Which of these 16 crystals of space group P3m1 has a mean nearest-neighbour distance of 2.47 Å, within 0.03 Å? I calculated the mean nearest-neighbour distance one candidate at a time with GFN1-xTB in tblite.

Each candidate's mean atomic mass is already available. The list:

```
candidate   mean atomic mass (u)
Al6As3P2N                     39
Si4SnC3                       33
Si4Ge3Sn5                     77
TaSi7C8                       30
Si2GeSn3                      81
Ge11Pb                        84
Ge3SnC4                       48
SiC2                          17
Si5Ge2SnC4                    38
GaB3As2N2                     35
Si6Ge9Sn                      59
B3AsP2                        28
Ge7SnC4                       56
In3BN4                        51
Si2Ge3Sn7                     92
Si5GeSn2                      56
```

Past results on crystals of space group P3m1 point one way. A higher mean atomic mass usually comes with a larger mean nearest-neighbour distance, and that helps decide what to try.

First candidate: Ge7SnC4. Its mean nearest-neighbour distance comes out at 2.12 Å.

The result is below the target, so the next candidate should have a higher mean atomic mass. Si2GeSn3 has 81 u and comes out at 2.53 Å.

A linear estimate from the two most recent results suggests a mean atomic mass of approximately 77 u. The nearest remaining candidate is Si4Ge3Sn5, with 77 u, which yields 2.52 Å.

The result is above the target, so the next candidate should have a lower mean atomic mass. Si6Ge9Sn has 59 u and comes out at 2.47 Å.

So this crystal is the one, and no further candidates need checking.